### Screening of crystals of four elements for a wanted formation energy

A formation energy of −1.8689 eV/atom, to within 0.0800 eV/atom, is the aim of a search among 11 crystals of four elements. Candidates are calculated one at a time with PBE in CP2K. For every candidate, the mean atomic mass is already available, as listed below.

```
candidate          mean atomic mass (u)
CaScGaN2 (R3m)                     36.6
TiCoCuPt (P4mm)                    91.4
NaNbAl2O6 (P4mm)                   26.6
Ir2RuWO8 (Cmmm)                    66.4
TaNiSi2Ge2 (F222)                  73.5
Si2GeSnO8 (R3m)                    31.3
LiSnTeSe (R3m)                     83.1
Ca2ScVO6 (P2_1/c)                  27.2
AlInBN3 (P3m1)                     32.4
AlGaIn2O6 (P-6m2)                  42.2
Y3Sc2InN6 (P2/m)                   46.3
```

The choice is guided by earlier results for crystals of four elements, in which those with a higher mean atomic mass mostly have a higher formation energy.

1. A formation energy of −1.4578 eV/atom is obtained for the first candidate, Y3Sc2InN6.
2. This is too high, so a crystal with a lower mean atomic mass is taken next: CaScGaN2, with 36.6 u. It gives −1.0411 eV/atom.
3. The value obtained for CaScGaN2 does not follow the expected tendency and moves away from the target. The mean atomic mass alone is thus not decisive, and the search proceeds. As the value is too high, Ca2ScVO6 is calculated next, its mean atomic mass being lower at 27.2 u. The result is −2.8804 eV/atom.
4. A straight line through the last two results places the target at a mean atomic mass of about 32.4 u. Of the remaining candidates, AlInBN3 comes nearest (32.4 u) and gives −0.3358 eV/atom.
5. From a linear estimate through the last two results, the target corresponds to a mean atomic mass of about 29.3 u. The closest remaining candidate is Si2GeSnO8, with 31.3 u, which yields −1.8900 eV/atom.

The target is met by this crystal, so no further candidates are examined.